# Value of biaxial strain in the (001) plane giving a required strain normal to the plane for W2MoSe3S3 (Cm)

At which biaxial strain in the (001) plane does the strain normal to the plane of W2MoSe3S3 (Cm) reach −0.419 %, within 0.040 %? Calculations with PBE+D3(BJ) in GPAW answer this. Runs are possible only at the following settings: -1.6, -0.8, +0.8 and +1.6 %.

The first run, at −0.8 %, gives 0.221 %.

The value so far is too high. Since a crystal that is stretched in a plane usually gets thinner across it, the next run uses +1.6 %, which gives −0.431 %.

This is within the tolerance. The search is complete after two runs.

Between the runs, −0.419 % is reached at about +1.556 % by interpolation.